**Searching crystals that contain lead for a target formation energy**

Target: a formation energy of -1.50 eV/atom, within 0.07 eV/atom, from a pool of 11 crystals that contain lead. Each run covers one candidate, using PBE+U in VASP.

The candidates and their known mean atomic masses are as follows.

| candidate | structure | mean atomic mass (u) |
|---|---|---|
| Ni2Pb3O8 | C2 | 66.69 |
| CoPb2TeO6 | P2_1/c | 69.69 |
| EuPb6Br2F12 | P-6 | 84.90 |
| V2Cd2PbO8 | R-3m | 50.92 |
| CrGaPb2O5 | Ima2 | 68.46 |
| V4Pb3O13 | R3m | 51.67 |
| Nd4GdRu8Pb15 | Pm | 166.10 |
| Eu12Rh6Pb | Im-3 | 139.38 |
| Eu2Rh3Pb5 | Cmc2_1 | 164.87 |
| Eu5Ir3Pb2 | I2_13 | 175.09 |
| NiPbBO4 | Ccc2 | 48.67 |

Guiding the search is a trend seen earlier in crystals that contain lead, whose members with a higher mean atomic mass mostly show a higher formation energy. For CrGaPb2O5, the first candidate, the result is -1.85 eV/atom. With the result too low, we turn to CoPb2TeO6, which has a higher mean atomic mass (69.69 u). Result: -1.48 eV/atom. With this result, the crystal that was looked for is found after two runs.